**Pressure required for a given maximum zone-centre phonon frequency without LO shift of GaAlAs2 (R3m)**

For GaAlAs2 (R3m), the pressure is adjusted until the calculated maximum zone-centre phonon frequency without LO shift lies within 0.6 cm⁻¹ of 367.3 cm⁻¹. All runs use PBEsol in VASP 6.6.1. Only the settings 0, 0.5, 1, 1.5 and 2 GPa can be computed.

The search begins at 0 GPa, where the value obtained is 358.2 cm⁻¹. With 1 GPa, the next run gives 364.1 cm⁻¹. This setting was chosen because the first run, made at the outermost available setting, gave a value below the target, which leaves settings on one side only. A straight line through the last two runs reaches the target at about 1.54 GPa. The nearest available setting is 1.5 GPa, which gives 366.9 cm⁻¹. The result lies within the tolerance, so the search ends here.